Screening crystals that contain ruthenium by mean nearest-neighbour distance

We look for a crystal with a mean nearest-neighbour distance of 2.0742 Å, within 0.0200 Å. There are 10 crystals that contain ruthenium to choose from. Each candidate is calculated on its own, with PBEsol in VASP. We already know the mean atomic mass of all candidates. The table gives it.

| candidate | structure | mean atomic mass (u) |
|---|---|---|
| La2Ru6SiGe3 | P-6m2 | 94 |
| SrRuO3 | I4/mcm | 47 |
| RuOsSi2 | P4/mmm | 87 |
| CuRuBC | Amm2 | 47 |
| Ti2Ru3W | P4/mmm | 97 |
| Co3PtRuSi10 | Imm2 | 50 |
| MnAl2Ru | P4/mmm | 52 |
| Nb2RuC | P6_3/mmc | 75 |
| Ta2RuN3 | P-6 | 84 |
| Co3Ir4Ru | P2 | 131 |

This rule holds for crystals that contain ruthenium in earlier results: if the mean atomic mass is higher, the mean nearest-neighbour distance is mostly larger too. It guides the search.

The first candidate is Co3Ir4Ru. The calculation gives 2.5936 Å.

This is too high. So we pick a crystal with a lower mean atomic mass: Nb2RuC, with 75 u. It gives 2.3086 Å.

The result is too high. Next comes a crystal with a lower mean atomic mass. We take Co3PtRuSi10 (50 u) and get 2.3172 Å.

Against the rule of thumb, Co3PtRuSi10 moves us away from the target. The mean atomic mass is clearly not all that counts. The search continues. As the result lies above the target, the search continues with SrRuO3, where the mean atomic mass is lower at 47 u, and obtains 2.0861 Å.

This matches the target of 2.0742 Å. The search ends here.